The question is which of 8 crystals that contain selenium has a density of 4.8 g/cm³ to within 0.1 g/cm³. The density is obtained candidate by candidate from PBE+D3(BJ) calculations in VASP. Each candidate's mean atomic mass is known already. These values are listed below.

| candidate | mean atomic mass (u) |
|---|---|
| ZrHfTi2Se8 (P2/m) | 83 |
| ZrSeS (R3m) | 67 |
| Bi2Sb2Te5Se (P2/m) | 138 |
| TaPtSe4 (C2/m) | 115 |
| ScVTe2Se2 (P-6m2) | 85 |
| Sn2Te2SeS (Cm) | 101 |
| ZrPt2Se6 (P-3m1) | 106 |
| SeCl4 (P2_12_12_1) | 44 |

Within crystals that contain selenium, those with a higher mean atomic mass have in earlier results mostly shown a higher density, so the mean atomic mass serves as a guide when choosing among the candidates.

We start with SeCl4 and obtain a density of 2.8 g/cm³. As this falls short, the next choice is ZrSeS, whose mean atomic mass of 67 u is higher, and its result is 4.9 g/cm³. This is the crystal we were looking for, so the search ends here after two runs.